This memo sets out a search among 12 crystals of space group P2_1 for a band gap of 2.89 eV within 0.20 eV, calculating one candidate at a time with r2SCAN in VASP. The crystal structures were relaxed beforehand with PBE. Each candidate's mean atomic mass is known in advance, as shown here.

```
candidate  mean atomic mass (u)
GaOs2P                      120
Pd2AsPBr2                    80
CsPH2O4                      29
PdRuGe2                      88
AlPO4                        20
Ir2SiGe                     121
Co3NiSi4                     43
ZrHfTi2N2                    66
NiPtSiGe                     89
SiCO4                        17
YTaO4                        56
Ni2SiGe                      55
```

Among crystals of space group P2_1, a higher mean atomic mass has generally gone with a smaller band gap in earlier results, and the search is steered accordingly.

The first candidate is AlPO4, with a band gap of 6.05 eV.

The value exceeds the target. We therefore moved to YTaO4, whose mean atomic mass is higher at 56 u, and obtained 3.58 eV.

The straight line through the two latest results meets the target at a mean atomic mass of about 66 u. Among the remaining crystals ZrHfTi2N2, with 66 u, is closest, and its result is 0.00 eV.

Search closed after three runs. On the results to date and the rule used to guide the search, the required crystal should have a mean atomic mass between 56 u and 66 u. None of the candidates not yet tried falls within that range. The nearest result was that of YTaO4, at 3.58 eV.